The question is which of 9 crystals that contain indium reaches a minimum direct gap of 0.695 eV within 0.060 eV. Calculations with PBEsol in CP2K address one candidate at a time.

Previously calculated formation energies of the candidates are as follows.

<table>
<tr><th>candidate</th><th>structure</th><th>formation energy (eV/atom)</th></tr>
<tr><td>AlIn2BN4</td><td>Cm</td><td>-0.309</td></tr>
<tr><td>Al3Ga2InN6</td><td>Cm</td><td>-0.918</td></tr>
<tr><td>Al3Ga2InP6</td><td>Cm</td><td>-0.461</td></tr>
<tr><td>Al4InP5</td><td>R3m</td><td>-0.506</td></tr>
<tr><td>ScGa2InO6</td><td>P-3m1</td><td>-2.270</td></tr>
<tr><td>Ba2VInO6</td><td>Fm-3m</td><td>-2.509</td></tr>
<tr><td>Ga3InP4</td><td>P-4m2</td><td>-0.348</td></tr>
<tr><td>Al3Ga2InAs6</td><td>Cm</td><td>-0.334</td></tr>
<tr><td>InPO4</td><td>I4_1/amd</td><td>-1.944</td></tr>
</table>

For crystals that contain indium, earlier results indicate that minimum direct gaps mostly fall as formation energies rise. Candidates are chosen accordingly.

1. The search begins with Al3Ga2InN6, which gives 1.792 eV.
2. Above target. AlIn2BN4, whose formation energy is higher at -0.309 eV/atom, gives 0.735 eV.

With a target of 0.695 eV, this crystal meets the criterion, and no further crystals are needed.